Suppose we want a crystal with a formation energy of -0.706 eV/atom, give or take 0.060 eV/atom, among 13 crystals of three elements. We calculate the formation energy of the candidates one by one with LDA, using SIESTA.

For each candidate, the mean nearest-neighbour distance is known from previous calculations. These values are collected here.

\begin{tabular}{lrr}
\hline
candidate & structure & mean nearest-neighbour distance (Å) \\
\hline
InAuSn2 & P-6m2 & 2.8774 \\
TiPtSe4 & C2/m & 2.5318 \\
InAuO2 & R-3m & 2.0661 \\
CoSnH3 & Cmcm & 1.5181 \\
Ga4GeTe7 & P-3m1 & 2.7984 \\
Sc3InN & Pm-3m & 2.3710 \\
WMoTe4 & Pm & 2.7346 \\
NaLi5As2 & P3m1 & 2.5596 \\
Mo4Se5S3 & P3m1 & 2.4711 \\
Nb2SeS3 & P3m1 & 2.4764 \\
Tl4SnS4 & P-43m & 2.7229 \\
Sc4InN5 & Immm & 2.2025 \\
InCuSn2 & P-6m2 & 2.7197 \\
\hline
\end{tabular}

Among crystals of three elements, earlier results show that the formation energy is mostly higher when the mean nearest-neighbour distance is larger. This guided which candidate we tried.

We start with InAuSn2. Its formation energy is -0.031 eV/atom.

We need to bring the value down, so the next crystal should have a smaller mean nearest-neighbour distance. We pick TiPtSe4 (2.5318 Å) and get -0.696 eV/atom.

That matches the target of -0.706 eV/atom, and so this crystal is the one sought. The search took two runs in total.